The target is a Young's modulus of 53.2 GPa, within 5.0 GPa, among 10 crystals of space group Amm2. We evaluate the candidates singly with SevenNet-l3i5 in SevenNet 0.13.0. Each candidate already has a calculated volume per atom, shown in the table.

| candidate | volume per atom (Å³) |
|---|---|
| Zn3GaNi3Sb | 14.095 |
| Nb7WCN5 | 12.218 |
| TiNbAl4 | 16.123 |
| Mn3Fe2RuAs3 | 13.577 |
| Mn2Fe2Ni11Pd | 11.438 |
| TaNbSi4 | 15.225 |
| Co3Cu3Sn2 | 13.561 |
| CaZn3O4 | 14.266 |
| In3AuAs3P | 27.630 |
| NiPd3Pt2Si3 | 14.102 |

The choice follows a trend in earlier results for crystals of space group Amm2: a larger volume per atom usually comes with a lower Young's modulus. The search starts with Zn3GaNi3Sb and yields 65.1 GPa. Since the value lies above the target, we choose a larger volume per atom and calculate TaNbSi4 (15.225 Å³), which gives 138.9 GPa. With TaNbSi4, the value moves away from the target despite the rule of thumb. The volume per atom is thus not the only factor, and we go on. Since the value lies above the target, we choose a larger volume per atom and calculate TiNbAl4 (16.123 Å³), which gives 112.4 GPa. The result exceeds the target. We therefore pick In3AuAs3P, whose volume per atom is larger at 27.630 Å³, and obtain 52.2 GPa. This crystal meets 53.2 GPa, and the search concludes.